**Finding the share of Te replaced by S that gives CuPtTe2 (P4/mmm) the lattice parameter a we want**

So, for CuPtTe2 (P4/mmm): which share of Te replaced by S brings its lattice parameter a to 3.515 Å, to within 0.020 Å? We'll work it out with SevenNet-l3i5, using SevenNet. Keep in mind that the choices are 0, 25, 50, 75 and 100 %. We can't do a run at any other setting.

At 0 %, the result is 3.909 Å.

Here the first run already used the outermost setting and landed too high. With only one side left to try, we take 25 %, and the result is 3.809 Å.

A straight line through the last two runs hits the target at about 99 %. The nearest setting we can use is 100 %, which gives 3.506 Å.

That's within the tolerance of the target, so we can stop here.